### Sb4Te3S3 (C2/m): mean nearest-neighbour distance against pressure

Exercise: at which pressure does the mean nearest-neighbour distance of Sb4Te3S3 (C2/m) reach 2.769 Å, within 0.001 Å? We answer this with PET-OMat-S+D3(BJ) calculations in UPET. Consider only 0, 1, 2 and 3 GPa, since runs at any other setting are not possible here.

We begin at 0 GPa and obtain 2.774 Å. The current result is too high. It is known that pressure usually brings the atoms closer together. The search therefore moves to 2 GPa, which gives 2.763 Å. Drawing a straight line through the last two results puts the target near 0.9 GPa. The closest setting available is 1 GPa. It gives 2.769 Å. The tolerance is satisfied, and the search is complete.

For reference, every run is collected in the following table, in order of execution.

\begin{tabular}{lr}
\hline
pressure (GPa) & mean nearest-neighbour distance (Å) \\
\hline
0 & 2.774 \\
2 & 2.763 \\
1 & 2.769 \\
\hline
\end{tabular}